Which of 11 crystals of space group I4/mcm has a mean nearest-neighbour distance of 2.9181 Å, within 0.0200 Å? You calculate the mean nearest-neighbour distance for one candidate at a time with r2SCAN in the unnamed code. You start from the known mean atomic masses of the candidates, listed below.

```json
[
  {"candidate": "Mn2P", "mean atomic mass (u)": 46.9},
  {"candidate": "CuSi2", "mean atomic mass (u)": 39.9},
  {"candidate": "KAlTe2", "mean atomic mass (u)": 80.3},
  {"candidate": "Ti2Ni", "mean atomic mass (u)": 51.5},
  {"candidate": "Hf2Ni", "mean atomic mass (u)": 138.6},
  {"candidate": "Tl2Pt", "mean atomic mass (u)": 201.3},
  {"candidate": "GaPt3", "mean atomic mass (u)": 163.7},
  {"candidate": "Zr2Ni", "mean atomic mass (u)": 80.4},
  {"candidate": "RuGe2", "mean atomic mass (u)": 82.1},
  {"candidate": "Mn2C", "mean atomic mass (u)": 40.6},
  {"candidate": "In2Cu", "mean atomic mass (u)": 97.7}
]
```

For crystals of space group I4/mcm, previous calculations show that mean atomic mass and mean nearest-neighbour distance mostly rise together. A higher mean atomic mass thus points to a larger mean nearest-neighbour distance, and we choose accordingly.

1. You start with Mn2C, which gives 2.1667 Å.
2. Too low, so you choose Tl2Pt, whose mean atomic mass is higher at 201.3 u. The calculation gives 2.9110 Å.

The value is close enough to 2.9181 Å, so this crystal is the answer.